# Which of the crystals that contain chromium has the density we want

Calculations with LDA in GPAW 26.7.0, made one candidate at a time, are used to find which of 9 crystals that contain chromium reaches a density of 6.0 g/cm³, within 0.1 g/cm³.

Each candidate comes with a known mean atomic mass, listed here:

| candidate | mean atomic mass (u) |
|---|---|
| MnCrGe2 (Heusler) | 63.05 |
| CrCu5 (Cmmm) | 61.62 |
| CrH2 (fluorite) | 18.00 |
| MnCrAl2 (Heusler) | 40.22 |
| CrWP2I2 (P-6m2) | 91.93 |
| Ti3Cr3S (Cm) | 47.38 |
| MnCrGa2 (Heusler) | 61.59 |
| CrN (rock salt) | 33.00 |
| TiCrCN (P4/mmm) | 31.47 |

Previous results for crystals that contain chromium suggest a useful rule: where the mean atomic mass is higher, the density is mostly higher too. The search makes use of this. For MnCrGa2, the first crystal calculated, the density is 8.2 g/cm³. Since the value is above the target, a crystal with a lower mean atomic mass comes next. TiCrCN, whose mean atomic mass is 31.47 u, yields 5.9 g/cm³. That settles it: this is the crystal that meets the target of 6.0 g/cm³.